### Search for the pressure that gives MnFeNi6 (P4/mmm) a target mean nearest-neighbour distance

At which pressure does MnFeNi6 (P4/mmm) have a mean nearest-neighbour distance of 2.4544 Å? A deviation of up to 0.0010 Å is accepted. The search uses PBEsol calculations run in VASP 6.6.1. Only the settings 0, 2, 4 and 8 GPa are available for runs.

At 0 GPa, the first run gives 2.4607 Å. The last result was too high. It follows from physics that pressure usually brings the atoms closer together. The search accordingly proceeds to 4 GPa. The run gives 2.4470 Å. Drawing a straight line through the last two runs puts the target at about 1.8 GPa. The run is made at 2 GPa, as close as possible. It gives 2.4537 Å. The condition is fulfilled. No further runs are needed.